The task is to find a biaxial strain in the (0001) plane for ZnO (wurtzite). At that biaxial strain in the (0001) plane, the c-axis lattice thermal conductivity at 300 K should be 53.5 W/(m K), within 0.9 W/(m K). Calculations with PET-MAD-S 1.6 in UPET answer this. The settings at which a calculation may be performed are restricted to 0, +1.2, +2.4 and +3.6 %.

A first calculation at 0 % gives 64.5 W/(m K). An end setting was tried first, and the value was too high. The remaining settings all lie on one side of it. Next comes +1.2 %, which gives 59.6 W/(m K). The last two runs give a straight line. That line hits the target at roughly +2.7 %. So the next run is at +2.4 %. It yields 53.0 W/(m K). This is within the tolerance. The search ends here.

The table below lists every run. The runs appear in the order in which they were made.

```
strain (%)  c-axis lattice thermal conductivity at 300 K (W/(m K))
0                                                             64.5
1.2                                                           59.6
2.4                                                           53.0
```